Search for the share of In replaced by Al at which In4Sb3N (P-43m) reaches a set mean nearest-neighbour distance

At which share of In replaced by Al does the mean nearest-neighbour distance of In4Sb3N (P-43m) come to 2.2536 Å, within 0.0100 Å? I settle this with TPSS calculations in VASP. The set of settings I can compute is fixed to 0, 25, 50, 75 and 100 %, and no other setting can be checked.

At 50 %, the first calculation yields 2.3236 Å. The value is above the target, and one run does not show the direction. A second run at 0 % gives 2.4884 Å.

I estimate the target at about 71 % with a straight line through the previous two runs. Running at 75 %, the nearest setting, I obtain 2.2784 Å. The direction was right, but the step too short. At 100 %, further on, the result is 2.2514 Å. This is within the tolerance, so I stop here.